The biaxial strain in the (010) plane needed for a chosen volume per atom in Ti3N2O3 (Cm)

Target: a volume per atom of 11.302 Å³ for Ti3N2O3 (Cm), with a tolerance of 0.010 Å³. We vary the biaxial strain in the (010) plane and calculate each case with r2SCAN in VASP 6.6.1. The settings we can actually compute are -1, -0.5, 0, +0.5 and +1 %, and no others.

The first run, at +1 %, gives 11.573 Å³. We are too high at the moment. We know that stretching a crystal usually gives it more volume. That points to +0.5 %, which gives 11.505 Å³. The linear estimate from the last two runs is about -0.99 %. The nearest setting we can use is -1 %: 11.299 Å³. The result matches 11.302 Å³ within the tolerance, which ends the search after three runs.